Which of 13 crystals that contain sulfur has an effective hole mass of 0.632 mₑ, within 0.010 mₑ, was determined by calculating the effective hole mass of the candidates one by one with GFN1-xTB in tblite.

The following table lists the candidates together with their minimum direct gap, taken from earlier calculations.

```
candidate   structure  minimum direct gap (eV)
W2SeS3             Cm                    1.978
W2MoSe2S4          Cm                    1.752
W2Mo2TeS7        P3m1                    0.724
W4Se7S           P3m1                    1.383
WS2          P6_3/mmc                    2.151
WS2               R3m                    2.159
WSeS           P6_3mc                    2.082
W4Se7S             Pm                    1.519
W4SeS7             Pm                    1.903
W3MoSe2S6        P3m1                    0.845
W4Se5S3            Pm                    1.618
W2Mo2Se3S5         Pm                    1.486
W2MoSe2S4        P3m1                    1.324
```

Earlier results for crystals that contain sulfur show that those with a larger minimum direct gap mostly have a smaller effective hole mass. This trend was used to guide the choice of candidates.

The search was started with W4Se7S (Pm), giving 0.792 mₑ. Since the value exceeded the target, WS2 (P6_3/mmc), with a larger minimum direct gap of 2.151 eV, was calculated next, yielding 0.640 mₑ. This crystal matches the target of 0.632 mₑ within the tolerance and was accordingly taken as the result of the search.